Choosing the shear strain ε_xy for a target shortest interatomic distance in GaAs (zinc blende)

For GaAs (zinc blende), we search for the shear strain ε_xy that gives a shortest interatomic distance of 2.440 Å, with a tolerance of 0.001 Å. The calculations use PBEsol in the unnamed code. The settings we are able to run are 0, +1.14, +1.43 and +2 %, and no others.

Starting at +2 %, we obtain 2.436 Å. The first run used the setting at one end of the range, and its result was too low. That leaves only the settings on one side, so the next run uses +1.14 %, which gives 2.442 Å.

A linear estimate from the last two runs points to about +1.43 %. We take +1.43 %, the closest available setting, and get 2.440 Å. This value is close enough to the target, and we stop after three runs.